The target is a mean nearest-neighbour distance of 1.7947 Å for Ge5C7 (P3m1), within 0.0005 Å. I varied the pressure and calculated each setting with r2SCAN+rVV10 in the unnamed code. At the moment the only settings I can compute are 0, 1, 2 and 4 GPa.

The first run, at 0 GPa, gives 1.8038 Å. Right now the value is too high. Since pressure usually brings the atoms closer together, I moved to 1 GPa. The value there is 1.8016 Å. The linear estimate from the last two runs is about 4.1 GPa. I used 4 GPa, the closest setting, and got 1.7948 Å. That is close enough to the target of 1.7947 Å, and I stopped there.